This section shows how the biaxial strain in the (0001) plane needed for a band gap of 9.285 eV in BeF2 (P3_121) can be found by calculation. We accept a deviation of 0.010 eV and use r2SCAN in VASP. The geometry of each crystal was fixed in advance by a relaxation with PBEsol. In the present case, a calculation can be run at -0.75, 0, +0.75 and +1.5 % only.

Our starting point is 0 %, which gives 9.258 eV. Because the value is too low and one run gives no sense of direction, we make a second run, at -0.75 %. This gives 9.317 eV. This search finds no suitable setting. The target of 9.285 eV lies between the results of the neighbouring settings -0.75 % and 0 %, and both are outside the tolerance. The result of 0 %, 9.258 eV, is the closer one. If we draw a straight line between the two results, it reaches the target at about -0.34 %.